The task is to find the biaxial strain in the (001) plane at which the mean nearest-neighbour distance of BaCaSn2O6 (P4/mmm) reaches 2.1590 Å, within 0.0010 Å. This is determined by calculations with LDA in VASP 6.6.1. Settings other than -2.4, -1.6, -0.8 and 0 % cannot be run.

The first run, at 0 %, gives 2.1729 Å.

The current result is too high. Since stretching a crystal usually moves its atoms apart, the next run uses −1.6 %, on the side this indicates. It gives 2.1590 Å.

This meets the target of 2.1590 Å within the tolerance, and the search stops here.